# Search among crystals of space group P3m1 for a target band gap

Candidates: 9 crystals of space group P3m1. Target: a band gap of 2.42 eV, within 0.06 eV. Method MS2, code GPAW 26.7.0, one candidate per run. Geometries were taken from a prior relaxation with r2SCAN. Each candidate's mean atomic mass is available in advance, as listed here.

```
candidate,mean atomic mass (u)
AlB2SbP2,39
AlTlAsP,84
Ga5GeSn2,82
Cd5Hg3SeS7,92
Al2GaAs3,58
GaB2N3,22
SiGeSn,73
AlBP2,25
AlGaIn2AsN3,55
```

The choice follows a trend seen in earlier results for crystals of space group P3m1: where the mean atomic mass is higher, the band gap is mostly smaller. Starting with Cd5Hg3SeS7 gives a band gap of 0.40 eV. This is too low, so the next candidate has a lower mean atomic mass: AlBP2, with 25 u. It gives 0.92 eV. To bring the value up, GaB2N3 is taken next, with a lower mean atomic mass of 22 u. It gives 2.40 eV. It matches the target of 2.42 eV. Search complete after three runs.